### Selecting a crystal by its density from among crystals of space group P3m1

The task is to find, among 9 crystals of space group P3m1, a crystal with a density of 4.2 g/cm³, within 0.1 g/cm³. Candidates are calculated one after another with PET-MAD-S 1.6 in UPET. The candidates and their known mean atomic mass are as follows.

```
candidate   mean atomic mass (u)
InAuSb2                    138.8
Na3Li3P2                    19.0
In3Sb2As                   110.5
In3Sb2P                    103.2
Al5Ga3N8                    28.5
Hg3Te2S                    148.2
MgZn3Se2S2                  55.3
CdPb2SeS2                  111.7
In3Sb2N                    100.3
```

Since earlier results for crystals of space group P3m1 show that a higher mean atomic mass mostly comes with a higher density, the candidates are chosen with this in mind.

We begin with In3Sb2P, which gives 5.4 g/cm³. Since the value lies above the target, MgZn3Se2S2 follows, with its lower mean atomic mass of 55.3 u. It yields 4.2 g/cm³. Since this is within the tolerance, this crystal is the one that was looked for.